### Selecting crystals of three elements by their maximum zone-centre phonon frequency without LO shift: a worked example

The question is which of 11 crystals of three elements reaches a maximum zone-centre phonon frequency without LO shift of 301.2 cm⁻¹, to within 30.0 cm⁻¹. Each candidate is calculated separately with SevenNet-0+D3(BJ), using SevenNet. Earlier calculations give the volume per atom of each candidate, as listed below.

```
candidate  structure  volume per atom (Å³)
WTeSe            R3m                22.484
SnSiO4          R-3m                22.333
BaZr2O5         C2/m                15.494
GaInS2         P-6m2                23.698
ZrSnS4          P2/m                21.835
Hf5SiN8        F-43m                12.195
LuAlO3           R3c                10.057
Mo2TeS3         Imm2                19.462
LiInO2        P4/nmm                11.731
LiTaO3           R-3                11.115
SiCO4         C222_1                10.156
```

The choice is guided by earlier results for crystals of three elements. In these, the crystals with a larger volume per atom mostly have a lower maximum zone-centre phonon frequency without LO shift.

The first candidate is LuAlO3. Its maximum zone-centre phonon frequency without LO shift comes out as 750.8 cm⁻¹. This is too high, so the next candidate should have a larger volume per atom. We take Mo2TeS3, whose volume per atom is 19.462 Å³. It gives 461.1 cm⁻¹. The result is above the target. The next choice is a crystal with a larger volume per atom: SnSiO4, at 22.333 Å³. It gives 1136.2 cm⁻¹. For SnSiO4, the value went the wrong way, contrary to the rule of thumb. This shows that the volume per atom is not the only factor. We continue. To lower the result, we choose a larger volume per atom. The candidate GaInS2 (23.698 Å³) gives 319.9 cm⁻¹. The value is within the tolerance. This crystal is therefore the one sought, and the search ends after four runs.